**Finding the pressure at which HfSnO4 (Cmmm) reaches a given density**

At what pressure does the density of HfSnO4 (Cmmm) reach 7.98 g/cm³, to within 0.01 g/cm³? We answer this with calculations using PET-OMat-S in UPET 0.3.1. Only the settings 0, 2.5, 5 and 7.5 GPa are open to calculation, so the search proceeds over this list alone.

Our first run is made at 0 GPa, and it gives 7.88 g/cm³. So far the value is too low. Since pressure raises the density, the next setting should lie on the side that corrects this, and we therefore try 2.5 GPa, which gives 7.98 g/cm³. The result lies within the tolerance, and the search for 7.98 g/cm³ is complete after two runs.